I looked for an effective electron mass of 0.32 mₑ, within 0.02 mₑ, among 10 crystals that contain strontium. Each candidate was calculated in turn, using PBEsol in FLEUR. All crystal structures come from an earlier relaxation with PBE. These are the band gaps from earlier calculations, one per candidate.

| candidate | structure | band gap (eV) |
|---|---|---|
| Sr2ZrHfO6 | I4/m | 3.77 |
| SrMg2P2 | P-3m1 | 1.37 |
| SrMg2Bi2 | P-3m1 | 0.36 |
| Sr2MgWO6 | I4/m | 2.95 |
| SrMgZnN2 | P2/c | 1.00 |
| SrCa2F6 | I4/mmm | 6.73 |
| BaSrCl2F2 | Imma | 5.51 |
| SrPbF4 | R-3m | 4.53 |
| Sr4Sb2O | I4/mmm | 0.96 |
| SrHfO3 | Imma | 3.93 |

Among crystals that contain strontium, a larger band gap mostly goes with a larger effective electron mass. That guides the choice here.

The first run was for Sr2MgWO6. It gave an effective electron mass of 1.18 mₑ. That is too high, so I picked a crystal with a smaller band gap: SrMg2Bi2, at 0.36 eV. It gave 0.03 mₑ. A straight line through the two latest results hits the target at a band gap of about 1.01 eV. The best match left is SrMgZnN2, at 1.00 eV, and it gave 0.14 mₑ. The last two results, on a straight line, call for a band gap near 2.05 eV. Among the remaining crystals, SrMg2P2 is closest with 1.37 eV. Its result was 0.38 mₑ. I stopped the search after four runs. We were aiming at 0.32 mₑ, and the crystal did not turn up. From the results and the search rule, its band gap should be between 1.00 eV and 1.37 eV. There is no untried candidate in that range. The nearest result was for SrMg2P2, at 0.38 mₑ.